## Which of the crystals that contain manganese reaches a target density

Among 10 crystals that contain manganese, we look for one with a density of 7.67 g/cm³, within 0.20 g/cm³, calculating each candidate separately with vdW-DF-cx in SIESTA 5.4.2. Each candidate is listed here with its mean atomic mass, which needs no new calculation.

```
candidate	mean atomic mass (u)
V2MnCo (P4/mmm)	53.94
RbMnCuN2 (P-4m2)	46.39
Mn3AlAuO8 (Cm)	39.75
Mn2NiPt (Pmmm)	90.91
MnCl2 (C2/m)	41.95
TiMnBr2O2 (Pmm2)	49.10
MnPtSb (half-Heusler)	123.93
MnNiSb (half-Heusler)	78.46
MnCo (CsCl type)	56.94
Mn6CoMo (P-6m2)	60.56
```

Earlier results for crystals that contain manganese show that those with a higher mean atomic mass mostly have a higher density. This guides the choice of candidates.

First in line is MnCo, with a calculated value of 8.42 g/cm³. To bring the value down, the search moves to a lower mean atomic mass. With 49.10 u, TiMnBr2O2 is chosen, and it gives 4.43 g/cm³. A linear estimate from the last two results places the target near a mean atomic mass of 55.47 u. The closest remaining candidate is V2MnCo (53.94 u), which yields 7.70 g/cm³. This is the crystal that was sought, and no further candidates need to be checked.